Finding the strain along [001] under uniaxial stress at which MgZn3O4 (P-43m) reaches a target uniaxial stress

At which strain along [001] under uniaxial stress does the uniaxial stress of MgZn3O4 (P-43m) come to 2.0 GPa, within 0.2 GPa? This was determined from PET-MAD-S 1.6+D3(BJ) calculations in UPET 0.3.1. Only the settings -3, -1.5, +1.5 and +3 % are accessible in the present set of runs.

The first run, at −3 %, gives −1.3 GPa. At this stage the result was too low. It is known that more stretching needs more tensile stress, so −1.5 % was chosen next, giving −0.7 GPa. That step was correct in direction but too short. At +3 %, further on, the result is 1.9 GPa. Since this result is within the tolerance, no further runs were needed. In total, the search took three runs.

Below, each run discussed in this section is listed in the sequence in which it was made.

| strain (%) | uniaxial stress (GPa) |
|---|---|
| −3 | −1.3 |
| −1.5 | −0.7 |
| 3 | 1.9 |